**Finding the thickness of a film with (100) faces that gives Si2CN4 (Aea2) a chosen band gap**

For Si2CN4 (Aea2), which thickness of a film with (100) faces gives a band gap of 3.598 eV? Within 0.007 eV is close enough. Calculations with PBEsol in GPAW will tell. Only a fixed set of settings is allowed: 5.5, 8.3, 11 and 13.8 Å.

Run one, at 5.5 Å, returns 3.584 eV.

The first setting was the outermost one available. Its value was too low. So the remaining choices all lie on one side. We try 11 Å next and obtain 3.711 eV.

The target lies between the results at 5.5 Å and 11 Å. So the next run is at 8.3 Å, between the two. It gives 3.602 eV.

That is close enough to 3.598 eV. The search stops after three runs.